## Searching crystals that contain silicon for a given maximum zone-centre phonon frequency without LO shift

This entry searches 11 crystals that contain silicon for one with a maximum zone-centre phonon frequency without LO shift of 969.6 cm⁻¹, within 30.0 cm⁻¹. Each candidate is calculated in turn with PET-MAD-S 1.6 in UPET 0.3.1.

For every candidate, the mean atomic mass is known in advance. Here it is:

```
candidate    structure  mean atomic mass (u)
Hf3SiSe8          C2/m                  99.6
TiVSi4            Amm2                  35.2
Ti2MoSi2C5         R3m                  30.8
Ti2TaVSi8         C222                  46.0
TiNbSi4           Pmma                  42.2
Si6SnPb9          P3m1                 134.5
HfSi5N8            I-4                  30.8
Si3GeSn2Sb8         Pm                  97.7
ZnAu2SiS4          I-4                  77.0
Si3Ge4Pb2C         R3m                  80.1
HfSiSn2O8          R3m                  47.7
```

For crystals that contain silicon, earlier results point to a simple pattern: the mean atomic mass and the maximum zone-centre phonon frequency without LO shift tend to move in opposite directions. A higher mean atomic mass mostly means a lower maximum zone-centre phonon frequency without LO shift, and the choice follows from that.

Starting with ZnAu2SiS4, the calculation gives 470.0 cm⁻¹.

That is below the target. Next comes HfSi5N8, with a lower mean atomic mass of 30.8 u, and it gives 985.7 cm⁻¹.

HfSi5N8 comes in at 985.7 cm⁻¹, which meets the target.